Among 11 crystals that contain indium, one is sought whose volume per atom is 33.0 Å³ within 0.7 Å³. Calculations with PBE in VASP are run on one candidate after another. The mean atomic mass of every candidate is already known and listed below.

| candidate | structure | mean atomic mass (u) |
|---|---|---|
| InSb4 | Im-3m | 120 |
| BaIn3P3 | Pm-3m | 82 |
| GaIn3SbN | P4/mmm | 92 |
| InSb | P6/mmm | 118 |
| In4PtSe | Cmmm | 122 |
| Zn3In4O | I4/mmm | 84 |
| Zn3In4O | P1 | 84 |
| InH | P4/mmm | 58 |
| ZnInC2N2 | P-1 | 39 |
| Ga2InN3 | I-4m2 | 49 |
| Ti2In | antifluorite | 70 |

Earlier results for crystals that contain indium show that those with a higher mean atomic mass mostly have a larger volume per atom. We use this to choose the next candidate.

The search opens with ZnInC2N2, whose volume per atom is 16.1 Å³. The last result sits below the target. Next comes GaIn3SbN, with its higher mean atomic mass of 92 u, and it gives 25.2 Å³. Since the result is too low, we turn to InSb4, which has a higher mean atomic mass (120 u). It gives 32.8 Å³. Found it after three runs. The search ends.